For HfSiO4 (P-42_1m), we look for the pressure giving a lattice parameter c of 5.947 Å, accepting results within 0.002 Å. The calculations use PET-MAD-S 1.6 in UPET. Runs are possible at 0, 2.5, 5 and 10 GPa and at no other setting.

A first calculation at 0 GPa returns 5.970 Å.

At this point the result is too high. It is known that pressure usually shortens the lattice parameters, so the search moves to 5 GPa, obtaining 5.948 Å.

The value of 5.948 Å at 5 GPa is within tolerance, so the search is complete after two runs.